Calculations with PBEsol in VASP 6.6.1 were used to find the biaxial strain in the (001) plane that brought the static permittivity of CsCl (CsCl type) to 8.1, within 0.1. Only the settings -1.5, -0.75, 0, +0.75 and +1.5 % were available for runs.

Run 1 was made at −1.5 % and gave 7.8. The result of the first run, made at an end of the range of settings, was too low. That left only the settings on one side. 0 % was tried next and gave 8.3. The last two results, joined by a straight line, put the target near −0.60 %. The next run was at −0.75 %, the closest available, and gave 8.1. At −0.75 % the value was 8.1, close enough to 8.1. The search ended after three runs.